**Biaxial strain in the (010) plane required for a target density in SiGe (Cm)**

A target density of 3.93 g/cm³, with a tolerance of 0.01 g/cm³, is set for SiGe (Cm). The required biaxial strain in the (010) plane is located by calculations with MACE-MPA-0 in MACE. Runs are possible only at the following settings: -1.6, -0.8, 0, +0.8 and +1.6 %.

At 0 %, a value of 3.85 g/cm³ is obtained in the first run. The value obtained so far is too low. Since stretching a crystal usually lowers its density, −0.8 % was run next, and 3.89 g/cm³ was obtained.

A linear estimate from the last two runs places the target at about −1.60 %. The run is made at −1.6 %, the nearest available setting, and gives 3.93 g/cm³. The tolerance is met, and the search is concluded after three runs.